# Target band gap: a search among crystals of space group R3m

This workflow searches 10 crystals of space group R3m for a band gap of 2.3 eV, accepting results within 0.1 eV. Each candidate is calculated in turn with LDA in CP2K. The geometries used here were obtained from an earlier relaxation with PBE.

The candidates, with their known values of mean atomic mass, are as follows.

| candidate | mean atomic mass (u) |
|---|---|
| MgZnSe2 | 62 |
| Cd2TeSe | 108 |
| MgAlInO4 | 33 |
| Al2SbP | 52 |
| GaAlAs2 | 62 |
| MnCdTe2 | 106 |
| Mn2SbAsO6 | 40 |
| CdSiAs2 | 73 |
| Al2In3As2P3 | 64 |
| Al5AsP4 | 33 |

The search draws on a trend seen in earlier results for crystals of space group R3m, where a higher mean atomic mass mostly comes with a smaller band gap. The calculation for Mn2SbAsO6, the first candidate, yields a band gap of 0.0 eV. As the value falls short of the target, a crystal with a lower mean atomic mass is chosen next. This is MgAlInO4, at 33 u, and the result is 2.3 eV. The search stops at MgAlInO4, which gives 2.3 eV and so meets the target of 2.3 eV after two runs.